For SiSnC2 (P-4m2), the share of C replaced by N is sought at which the lattice parameter a equals 3.288 Å within a tolerance of 0.002 Å. The calculations use PBEsol in VASP. At settings other than 0, 6.25, 12.5 and 25 %, no runs could be done.

The calculation at 12.5 % serves as a starting point and gives 3.284 Å.

The result falls short of the target, and one run alone does not show which way the setting should change. A second run at 6.25 % gives 3.288 Å. This lies within the tolerance, and the search ends after two runs.